Task: find the biaxial strain in the (001) plane that gives MgSiN2 (I-42d) a mean nearest-neighbour distance of 1.845 Å, within 0.001 Å. The answer comes from PET-OMAD-S calculations done in UPET 0.3.1. Runs can only be done at -2.4, -1.2, 0, +1.2 and +2.4 %.

The first setting is 0 %, and it gives 1.841 Å.

So far the result is too low. It is known that stretching a crystal usually moves its atoms apart. This points to +2.4 % as the next setting, which gives 1.850 Å.

Drawing a straight line through the last two results puts the target near +1.1 %. The next run is at +1.2 %, the nearest setting available, and gives 1.846 Å.

That meets the target within the tolerance, so the search finishes with three runs.

The table below lists every run described above, in the order in which it was made.

```json
[
  {"strain (%)": 0, "mean nearest-neighbour distance (Å)": 1.841},
  {"strain (%)": 2.4, "mean nearest-neighbour distance (Å)": 1.850},
  {"strain (%)": 1.2, "mean nearest-neighbour distance (Å)": 1.846}
]
```